The volume per atom is to be 13.60 Å³, within 0.50 Å³, for one of 10 crystals of space group P-43m that contain fluorine. Candidates are calculated singly with PBEsol, using VASP.

Each candidate's mean atomic mass is already available and is listed here.

```
candidate	mean atomic mass (u)
Ti4H3F5	24.12
InCoF4	41.62
Eu4Cl5F3	70.17
Ba4Cl5F3	65.30
Sr4Cl7F	51.47
Eu4ClF7	64.69
Ca4H3F5	21.53
Au4AsF	146.97
LiPF4	18.98
Au4PF	139.64
```

Earlier results for crystals of space group P-43m that contain fluorine show that those with a higher mean atomic mass mostly have a larger volume per atom. This guides the choice.

1. The first candidate is Au4PF. Its volume per atom comes out at 21.90 Å³.
2. Since the value exceeds the target, we choose a lower mean atomic mass: Eu4Cl5F3 (70.17 u), which gives 22.76 Å³.
3. The result for Eu4Cl5F3 moved away from the target, against the rule of thumb, so the mean atomic mass is not all that counts. The search continues. Since the value exceeds the target, we choose a lower mean atomic mass: LiPF4 (18.98 u), which gives 13.48 Å³.

The result agrees with the target of 13.60 Å³ within the tolerance, so this is the crystal sought.